## Searching over biaxial strain in the (001) plane for a target strain normal to the plane in La2CuPdSb4 (P-4m2)

Here we search for one setting. What biaxial strain in the (001) plane brings the strain normal to the plane of La2CuPdSb4 (P-4m2) to -1.37 %? We accept any result within 0.40 %. The runs use UPET with PET-MAD-S 1.6. The available settings are -3, -1.5, +1.5 and +3 %. No values in between can be computed here.

The first run is at -1.5 %. It gives 1.83 %.
We are too high at the moment. Recall that a crystal that is stretched in a plane usually gets thinner across it. This points us to +3 %, which gives -3.14 %.
Fit a straight line to the last two points. The target falls at roughly +1.4 %. So we run at +1.5 %, the nearest setting. We get -1.64 %.
This is close enough to the target of -1.37 %. We stop here.